### Which strain along [110] under uniaxial stress brings GeSn (I-4m2) to the wanted density?

We look for the strain along [110] under uniaxial stress at which the density of GeSn (I-4m2) reaches 6.620 g/cm³, within 0.008 g/cm³, and answer this with PBE calculations in Quantum ESPRESSO. We restrict the search to 0, +1.2, +2.4 and +3.6 %, since the setup allows runs at these settings only.

We begin with a run at 0 %, which gives 6.686 g/cm³.
The result so far is too high. Since stretching a crystal usually lowers its density, the search moves to +2.4 %, which gives 6.605 g/cm³.
We now know the target lies between 0 % and +2.4 %. A run at +1.2 %, in between, gives 6.647 g/cm³.
The target of 6.620 g/cm³ lies between the results for +1.2 % and +2.4 %, two neighbouring settings, but neither result falls within the tolerance. The closest is +2.4 %, with 6.605 g/cm³. A straight line between the two results reaches the target at about +2.0 %.